The aim is to find the biaxial strain in its plane at which Sb2Te2S (single layer) has a mean nearest-neighbour distance of 2.9500 Å, to within 0.0010 Å. Calculations were carried out with PBE+D3 in CP2K 2026.2. The setting may take the values 0, +0.75, +1.5 and +2.25 % and no others.

At 0 %, the initial calculation yields 2.9353 Å.

So far the value is too low. It is known that stretching a crystal usually moves its atoms apart. The search therefore continues with +1.5 %, and the result is 2.9504 Å. This agrees with the target of 2.9500 Å within the tolerance, and the search ends after two runs.